## Finding the pressure that gives Na2TaNbO6 (Pmm2) a chosen density

The aim is to find the pressure at which Na2TaNbO6 (Pmm2) has a density of 5.77 g/cm³, within 0.02 g/cm³. The runs use r2SCAN in VASP 6.6.1. The possible settings are 0, 3, 6, 9 and 12 GPa. Values between them were not calculated.

The first run is made at 0 GPa. The result is 5.57 g/cm³. The result so far was too low. Since pressure raises the density, the next run used 3 GPa. It gave 5.67 g/cm³. A linear estimate from the last two runs puts the target near 6.0 GPa. The closest setting is 6 GPa, which gives 5.76 g/cm³. This is close enough to the target. The search took three runs in all.